This search determines which of 12 single layers reaches an electron affinity of 5.19 eV within 0.08 eV. The electron affinity is obtained with rSCAN in GPAW, for one candidate per run. The geometries are those obtained from an earlier relaxation with r2SCAN.

The band gap of each candidate, known from earlier calculations, is listed below.

| candidate | band gap (eV) |
|---|---|
| Zr3TeSeS4 | 1.03 |
| NbS2Cl2 | 1.94 |
| TiSn3S8 | 0.83 |
| HfTeSe | 0.29 |
| ZrS2 | 1.56 |
| NbS2I2 | 1.73 |
| Ga3TeSeS | 2.16 |
| TiPt2TeSe4S | 0.20 |
| InSe | 1.90 |
| CuF2 | 1.59 |
| NbS2Br2 | 1.88 |
| InBr3 | 3.52 |

Earlier results for single layers show that those with a larger band gap mostly have a smaller electron affinity. This guides the choice of candidates.

Run 1, NbS2Cl2: 4.05 eV.

Since the value falls short of the target, the search moves to a smaller band gap. Zr3TeSeS4, at 1.03 eV, gives 5.18 eV.

This crystal is the one sought, and the search ends.